Biaxial strain in the (001) plane as a control on the band gap of ZnTe (zinc blende)

We ask at which biaxial strain in the (001) plane the band gap of ZnTe (zinc blende) reaches 2.854 eV, within 0.006 eV, and answer this with PBE0 calculations in VASP. The geometries were taken from an earlier relaxation with PBEsol. No settings other than -1, -0.5, 0, +0.5 and +1 % were considered in the runs.

The search opens with a run at 0 %, which gives 2.904 eV.

As the result is too high and the direction of change is not yet known, a second calculation at +0.5 % follows, giving 2.853 eV.

That result is close enough to the target, so no further runs are needed. In total the search took two runs.